Search over biaxial strain in the (110) plane for a set density in ZnCu2GeSe4 (I-42m)

This search looks for the biaxial strain in the (110) plane giving ZnCu2GeSe4 (I-42m) a density of 5.388 g/cm³, with a tolerance of 0.008 g/cm³. Each run is a PBE0-1/3 calculation in the unnamed plane-wave code. Worth bearing in mind that runs are limited to 0, +0.75, +1.5 and +2.25 %.

At 0 % the calculation returns 5.492 g/cm³. Current result too high. Physically, stretching a crystal usually lowers its density. That points towards +1.5 %, which returns 5.386 g/cm³. That is within the tolerance of the target, so the search stops here after two runs. An interpolation between the runs suggests that 5.388 g/cm³ itself would come at roughly +1.472 %.